# Screening crystals of space group P3m1 for a specified effective hole mass

Aim: to find which of 10 crystals of space group P3m1 has an effective hole mass of 0.203 mₑ, within 0.050 mₑ. The effective hole mass is calculated with LDA in GPAW 26.7.0, one candidate at a time. The crystal structures had been relaxed beforehand with r2SCAN.

For each candidate, the band gap is already available from previous calculations, as follows.

```
candidate,band gap (eV)
Zn2BeS3,2.57
HfTi2SiC4,0.67
Si3SnO8,3.15
HfSi5C6,1.02
Mg3Zn3SeS5,1.63
Mg5Hg3SeS7,0.56
AlGeP,0.72
AlIn3AsP3,0.41
Zn2CdSe3,0.54
YAlAs2,0.74
```

The choice is guided by earlier results for crystals of space group P3m1: in most of them, a larger band gap is accompanied by a larger effective hole mass.

Mg5Hg3SeS7 is calculated first, giving an effective hole mass of 0.346 mₑ. Above target. Next: AlIn3AsP3, smaller band gap (0.41 eV). Result: 0.120 mₑ. Since the value lies below the target, Zn2CdSe3 is chosen for its larger band gap of 0.54 eV. Its result is 0.202 mₑ. That identifies the crystal in question, and the search stops here.